## Biaxial strain in the (001) plane needed for Ca3SiO (Imma) to reach a target in-plane stress

The task was to find the biaxial strain in the (001) plane at which the in-plane stress of Ca3SiO (Imma) reached 2.54 GPa, within 0.30 GPa. This was determined with PBE calculations in VASP 6.6.1. The available runs covered -2, -1, +1 and +2 %, and nothing in between or beyond.

The search started at −1 %, which gave −1.38 GPa. The last result was too low. The next setting, +2 %, was chosen on the side indicated by the fact that more stretching needs more tensile stress. It gave 2.45 GPa. The result met the target of 2.54 GPa within the tolerance, so no further runs were made.